The search covers 15 point defects in crystals that contain tin, looking for a change in volume per atom of -3.6 % give or take 0.3 %. Each candidate is calculated in turn, with r2SCAN+D3(BJ) in VASP. From earlier calculations, the candidates have the following values of distance to the site's neighbours.

| candidate | crystal structure | defect | mean distance to neighbours (Å) |
|---|---|---|---|
| Sn3Se4S2 | P-3m1 | As-doped, cell of 36 atoms | 2.6805 |
| PtSnS4 | P-3m1 | Sb-doped, cell of 24 atoms | 2.6163 |
| HfSn4Se10 | P-3m1 | 8.33% Bi | 2.8394 |
| Zr2Sn2SeS7 | P3m1 | In-doped, cell of 36 atoms | 2.6195 |
| GeSn2Se6 | P-3m1 | Nb-doped, cell of 36 atoms | 2.6152 |
| HfNbSnS6 | P3m1 | Ta-doped, cell of 36 atoms | 2.4711 |
| SnC | P3m1 | Ga-doped, cell of 30 atoms | 2.0719 |
| ZnSnTe2 | R3m | Cu-doped, cell of 28 atoms | 2.5080 |
| HfSnSe3S | P3m1 | Te-doped, cell of 24 atoms | 2.8660 |
| GeSn | P-3m1 | 25% P | 2.5311 |
| GeSnS4 | P3m1 | 25% Cl | 2.6756 |
| SnSeS | P2_1/m | 12.5% Al | 2.5219 |
| Sn4Se7S | Pm | P-doped, cell of 24 atoms | 2.5894 |
| SnC7 | P-43m | Al-doped, cell of 32 atoms | 1.8166 |
| GeSnSe4 | P2/m | As-doped, cell of 24 atoms | 2.5815 |

For point defects in crystals that contain tin, earlier results link a larger distance to the site's neighbours with a larger change in volume per atom in most cases. That trend steers the choice of candidate. First candidate: Ta-doped HfNbSnS6. It gives -1.4 %. Too high. The next candidate should have a smaller distance to the site's neighbours, so Ga-doped SnC (2.0719 Å) is tried. It gives -1.5 %. That is too high, so next comes a crystal with a smaller distance to the site's neighbours: Al-doped SnC7, at 1.8166 Å. It gives -3.5 %. That result meets the target of -3.6 %, and the search stops after three runs.